The task: among 13 films that contain silicon, find one with a work function of 3.81 eV, within 0.06 eV. Each candidate is calculated in turn with PBEsol in the unnamed plane-wave code. The mean nearest-neighbour distance of every candidate is known from earlier calculations. Here they are.

```
candidate,crystal structure,film,mean nearest-neighbour distance (Å)
Si4Ge3SnC2(010),Cm,5.5 Å,2.046
BaSi2(11-20),P6/mmm,4.1 Å,2.679
YMnSi(100),P4/nmm,3.9 Å,2.502
Hf3Si2(101),–,"8 Å, Hf at the surface",2.595
Mn2FeCuPd2Si2(110),–,"8 Å, Cu at the surface",2.467
ZrTi2Si3(010),–,"12 Å, Zr at the surface",2.629
Ba2SrSi6(010),C2/m,8.0 Å,2.697
Ta2NbSi2Ge4(001),C222,6.7 Å,2.630
NbMoSi4(0001),–,"9 Å, Mo at the surface",2.508
W3Si5Ge(100),Fmm2,9.1 Å,2.523
MoSi2(110),I4/mmm,11.3 Å,2.544
CeCu2SiGe(100),I4mm,4.1 Å,2.466
NiSi(100),Pnma,5.1 Å,2.256
```

Earlier results for films that contain silicon show a trend. Those with a larger mean nearest-neighbour distance mostly have a smaller work function. This guides the choice.

We start with NbMoSi4(0001). The result is 4.48 eV. Above target, so the search turns to a larger mean nearest-neighbour distance. Ba2SrSi6(010) has 2.697 Å and gives 3.33 eV. Next comes a linear estimate: a mean nearest-neighbour distance of about 2.618 Å. That points to ZrTi2Si3(010), whose mean nearest-neighbour distance is 2.629 Å. It gives 3.27 eV. This goes against the rule of thumb. ZrTi2Si3(010) moved the result away from the target. Other factors matter besides mean nearest-neighbour distance. The search continues. To bring the value up, I turned to a crystal with a smaller mean nearest-neighbour distance. That was W3Si5Ge(100), at 2.523 Å, which gave 4.45 eV. Draw a straight line through the last two results. It reaches the target near a mean nearest-neighbour distance of 2.580 Å. The closest remaining candidate is Hf3Si2(101) (2.595 Å), which gives 3.83 eV. This is within the tolerance. It is the crystal we were looking for.